We search 13 crystals of space group P4/mbm for one with a mean nearest-neighbour distance of 2.212 Å, give or take 0.040 Å, running PET-OMat-S in UPET for one candidate at a time. Each candidate comes with a known mean atomic mass, as follows:

```
candidate    mean atomic mass (u)
Cs3CuF5                     61.92
CsGeI3                     117.25
Mg2NiIr5B2                 109.00
MoSO6                       28.00
Li2Sn5                      86.78
Zr2InCo2                    83.03
Sr2ZrSnO6                   48.12
Sc2Ni2Sn                    65.20
CsPbI3                     144.16
KCaI3                       91.98
Ba4In2Te2S5                 91.88
Zr2InAu2                   138.24
Li2Sc2Sn                    44.50
```

Earlier results for crystals of space group P4/mbm show that those with a higher mean atomic mass mostly have a larger mean nearest-neighbour distance. This guides the choice of candidates. The calculation for MoSO6, our first pick, gives 1.764 Å. That is too low, so we move to a crystal with a higher mean atomic mass: Cs3CuF5, at 61.92 u. It gives 2.405 Å. A straight line through the last two results puts the target at a mean atomic mass of about 51.71 u. Of the candidates left, Sr2ZrSnO6 comes nearest (48.12 u) and gives 2.193 Å. This crystal is the one the search looks for, so it stops here.